Using r2SCAN as run in the unnamed code, calculations are performed for ZnCr2O4 (spinel) at several values of the biaxial strain in the (001) plane until its density lies within 0.01 g/cm³ of 5.46 g/cm³. The calculations are possible at the settings -2.4, -1.2, 0, +1.2 and +2.4 % and at no others.

Starting at -1.2 %, the calculation returns 5.41 g/cm³. So far the value is too low. Since stretching a crystal usually lowers its density, the next setting should lie on the side that corrects this, and -2.4 % was chosen. It gave 5.48 g/cm³. No available setting meets the target. The neighbouring settings -2.4 % and -1.2 % give results on either side of 5.46 g/cm³, but both lie outside the tolerance. Of the two, -2.4 % comes closer, with 5.48 g/cm³, and a linear interpolation between them places the target at about -2.1 %.